This search looks for the share of Zn replaced by Mg that brings the formation energy of ZnSiN2 (Pna2_1) to -1.156 eV/atom, within 0.020 eV/atom, using PBEsol in GPAW. Calculations are available at 0, 25, 50, 75 and 100 % and at no other settings.

Starting at 50 %: -1.065 eV/atom. The result lies above the target, so a second run at 100 % is needed to find the direction. It gives -1.251 eV/atom.

By a straight line through the last two points, the target lies at about 74 %. The run at 75 %, the closest setting available, gives -1.158 eV/atom. This is within the tolerance, so the search ends.

The runs, in the sequence they were carried out:

```
share replaced (%)  formation energy (eV/atom)
50                                      -1.065
100                                     -1.251
75                                      -1.158
```